Selection of a crystal with a chosen volume per atom from crystals that contain sulfur

Among 17 crystals that contain sulfur, one is sought whose volume per atom equals 25.740 Å³ to within 0.500 Å³. Candidates are calculated one by one with MACE-MPA-0+D3(BJ) in MACE.

The candidates and their known mean atomic masses are listed here.

```
candidate,structure,mean atomic mass (u)
In8Te2Se5S,Pm,100.04
Mg3SeS2,P-3m1,36.00
WMo2S6,Cm,63.12
MgZnSeS,P3m1,50.18
CeSO,P3m1,62.73
ZrPtSe2S2,Pm,84.73
CoSbS,P2_13,70.92
MgCdSeS,P3m1,61.94
In8Te2Se3S3,P3m1,94.18
Sn4S7O,P1,59.60
ZrHf3Se5S3,P3m1,93.14
Mo2SeS3,P-3m1,61.18
MgZnHg2S4,P3m1,77.39
YBiS2O,P4/nmm,75.60
Li2SnS2O,P1,35.45
Cd4Hg2SeS5,P3m1,90.84
Hf4Se7S,Cm,108.23
```

Earlier results for crystals that contain sulfur show that those with a higher mean atomic mass mostly have a larger volume per atom. This guides the choice.

For the first candidate, MgZnSeS, the calculated volume per atom is 22.641 Å³. Since the value is too low, the search moves to a higher mean atomic mass. WMo2S6, with 63.12 u, gives 17.600 Å³. The value for WMo2S6 went against the rule of thumb, away from the target. This shows that the mean atomic mass does not account for everything. The search carries on. Since the value is too low, the search moves to a higher mean atomic mass. In8Te2Se5S, with 100.04 u, gives 31.226 Å³. A linear estimate places the target at a mean atomic mass of about 85.18 u. Among those not yet calculated, ZrPtSe2S2 comes closest with 84.73 u. It yields 21.716 Å³. Joining the last two results by a straight line gives a mean atomic mass of about 91.21 u for the target. Cd4Hg2SeS5, whose mean atomic mass is 90.84 u, is the nearest remaining choice and gives 26.163 Å³. The calculation for Cd4Hg2SeS5 gives 26.163 Å³, which meets the target.